Among 14 crystals that contain lithium, we look for one with a formation energy of -0.8892 eV/atom within 0.0900 eV/atom. The formation energy is calculated for one candidate at a time with PBE in VASP 6.6.1.

We list the mean nearest-neighbour distance of the candidates in the table below. The values are taken from earlier calculations.

| candidate | mean nearest-neighbour distance (Å) |
|---|---|
| K5LiF6 (P-3m1) | 2.60 |
| LiGaF4 (R-3m) | 2.02 |
| NaLiMn2O4 (P2/m) | 2.02 |
| Li2GeS3 (Cc) | 2.28 |
| LiScMn2O4 (Pmmm) | 2.00 |
| NaLi2Rh3O6 (C2/m) | 2.10 |
| LiCuPd2 (Heusler) | 2.60 |
| LiMgP (P4/nmm) | 2.52 |
| LiZnAsO4 (I-4) | 1.81 |
| Li3Cd (Cu3Au type) | 2.97 |
| Li2Zn2AgAu (P-6m2) | 2.63 |
| LiTi2BiO6 (Pmm2) | 1.92 |
| LiNbO3 (P4/mbm) | 2.06 |
| NaLi2TlTe3 (P4/mmm) | 2.99 |

We rely on a trend found in earlier results for crystals that contain lithium. A larger mean nearest-neighbour distance there mostly comes with a higher formation energy. This trend informs which candidate to try. The first candidate is NaLi2Rh3O6, with a formation energy of -1.2039 eV/atom. The result is below the target. A larger mean nearest-neighbour distance is chosen next: Li2GeS3, with 2.28 Å, which gives -0.9022 eV/atom. The crystal therefore meets the target. No further candidates were examined.